The question was which of 11 crystals of space group R3m had a longitudinal speed of sound of 3.010 km/s, within 0.100 km/s. It was answered by MACE-MPA-0 calculations in MACE, one candidate after another.

The mean atomic mass of every candidate was already known and is listed below.

| candidate | mean atomic mass (u) |
|---|---|
| GdYO2 | 69.5 |
| HfV4CN4 | 45.0 |
| Sb7As | 115.9 |
| MgZn4O5 | 36.6 |
| Li4ZnRh2Pb | 63.3 |
| LaLuBiAs | 149.4 |
| CoNi3Pd4 | 82.6 |
| Cu2BiCl | 92.9 |
| GaBP2 | 35.6 |
| V2Ga2Fe3Co | 58.5 |
| Si9Sn5 | 60.5 |

In earlier results for crystals of space group R3m, those with a higher mean atomic mass mostly had a lower longitudinal speed of sound, and this trend guided the search. The first calculation, for GdYO2, gave a longitudinal speed of sound of 4.529 km/s. The result was above the target, and the next candidate was chosen with a higher mean atomic mass. This was Sb7As (115.9 u), which gave 2.983 km/s. The value was within the tolerance, so this crystal was taken as the result of the search.